# Films with (100) faces that contain tin with a specified surface energy

Which of the 9 films with (100) faces that contain tin has a surface energy of 0.39 J/m², to within 0.02 J/m²? Calculations with PET-OMat-S in UPET 0.3.1 answer this, taking one candidate at a time. Values of mean nearest-neighbour distance for the candidates, from earlier calculations:

| candidate | crystal structure | film | mean nearest-neighbour distance (Å) |
|---|---|---|---|
| VSnO4(100) | Cmmm | 9.7 Å | 1.94 |
| NiPdSn2(100) | Pmn2_1 | 3.9 Å | 2.55 |
| PdSn(100) | Pnma | 12.3 Å | 2.71 |
| CoAgSn2(100) | Pmn2_1 | 3.9 Å | 2.48 |
| Au9HgSn2(100) | C2 | 13.1 Å | 2.83 |
| CuAgSn(100) | I4/mmm | 4.1 Å | 2.62 |
| BaSn2PbO6(100) | I-42m | 5.8 Å | 2.12 |
| SnO2(100) | rutile | 7.2 Å | 2.05 |
| Ge3SnPb2(100) | I-4m2 | 6.7 Å | 2.78 |

For films with (100) faces that contain tin, earlier results indicate that the surface energy is mostly lower where the mean nearest-neighbour distance is larger. The search uses this as a guide.

CuAgSn(100) is calculated first. Its surface energy is 0.71 J/m². The result exceeds the target. The next candidate has a larger mean nearest-neighbour distance: Ge3SnPb2(100) (2.78 Å), giving 0.48 J/m². Since the value lies above the target, Au9HgSn2(100) is chosen for its larger mean nearest-neighbour distance of 2.83 Å. It yields 0.39 J/m². This crystal is the one sought, and the search ends after three runs.